### Screening films with (010) faces for a given electron affinity

Using r2SCAN in VASP 6.6.1, calculate the electron affinity of 11 films with (010) faces one by one until one comes to 4.2 eV within 0.1 eV. Earlier calculations already give the band gap of every candidate. Listed below.

\begin{tabular}{lrrr}
\hline
candidate & crystal structure & film & band gap (eV) \\
\hline
Al2GaInSb4(010) & Cm & 8.8 Å & 0.99 \\
AlB2N3(010) & Cc & 4.0 Å & 3.04 \\
AlGa4As5(010) & Cm & 6.0 Å & 0.55 \\
ZnCdTe2(010) & Cm & 8.8 Å & 2.04 \\
Ga3In2As5(010) & Cm & 8.2 Å & 1.34 \\
AlBN2(010) & Cm & 6.7 Å & 2.49 \\
Al3Ga2P5(010) & Cm & 3.9 Å & 2.47 \\
TiTaAl2C4(010) & C2/m & 6.2 Å & 0.20 \\
HfTiSe4(010) & P2\_1/m & 7.7 Å & 1.00 \\
Li3Al2GaO6(010) & C2/m & 4.3 Å & 3.08 \\
SrSO3(010) & P2\_1/m & 7.9 Å & 4.55 \\
\hline
\end{tabular}

In earlier results for films with (010) faces, a smaller electron affinity was mostly found together with a larger band gap. This steers the choice.

Started with SrSO3(010). Its electron affinity comes out at 1.4 eV. Too low, so next a crystal with a smaller band gap: Ga3In2As5(010) (band gap 1.34 eV), which gives 3.8 eV. A straight line through the last two results puts the target at a band gap of about 0.80 eV. Nearest of those left is Al2GaInSb4(010), at 0.99 eV, and it gives 4.0 eV. From a linear estimate the target should lie at a band gap of about 0.64 eV. The nearest candidate still untried is AlGa4As5(010), at 0.55 eV, which gives 4.8 eV. No crystal found. From what has been calculated, and from the rule the search followed, a suitable crystal ought to have a band gap somewhere between 0.55 eV and 0.99 eV. None of the candidates not yet tried sits in that interval. The nearest value obtained was that of Al2GaInSb4(010), 4.0 eV.